Calculations with PET-OMat-S in UPET are used to determine the pressure at which TiFe2BiO6 (R3) has a mean nearest-neighbour distance of 1.986 Å, within 0.002 Å. Runs can be carried out at 0, 3, 6, 9 and 12 GPa, and at no other settings.

At 0 GPa, the initial calculation yields 2.003 Å. As the result is too high and pressure usually brings the atoms closer together, the search moves to 6 GPa. That run gives 1.987 Å. In total two runs were needed, as this result falls within the tolerance.